Formation energy among crystals that contain lithium

The aim is to identify, among 9 crystals that contain lithium, a crystal whose formation energy is -0.5625 eV/atom within 0.0500 eV/atom. Calculations with PBEsol in VASP are performed on one candidate at a time. Earlier calculations provide the mean nearest-neighbour distance of each candidate, as listed in the following table.

\begin{tabular}{lr}
\hline
candidate & mean nearest-neighbour distance (Å) \\
\hline
Li2H6SeSO10 (P1) & 1.331 \\
Li2Ag2TeSe (P4mm) & 2.730 \\
LiAg3 (Cu3Au type) & 2.824 \\
LiInAg6S4 (I222) & 2.410 \\
LiYInP2 (Pmmm) & 2.618 \\
CsLiMoSe4 (F-43m) & 2.629 \\
Li2IrOsO6 (R3) & 1.912 \\
Li7Mo (Fm-3m) & 2.919 \\
Li2Ta2CdO7 (I4/mmm) & 2.025 \\
\hline
\end{tabular}

In crystals that contain lithium, a larger mean nearest-neighbour distance has usually been associated with a higher formation energy. This observation, limited to crystals that contain lithium, guides the order in which candidates are examined.

The first candidate is LiAg3, and its formation energy comes out at -0.1358 eV/atom. This result is too high, so a crystal with a smaller mean nearest-neighbour distance is taken next: LiYInP2, whose mean nearest-neighbour distance is 2.618 Å. It gives -0.6865 eV/atom. A linear estimate from the last two results puts the target near a mean nearest-neighbour distance of 2.664 Å. Of the candidates still available, CsLiMoSe4, at 2.629 Å, is closest, and its calculation yields -0.5564 eV/atom. The result matches the target of -0.5625 eV/atom, so this crystal is the one sought, found after three runs.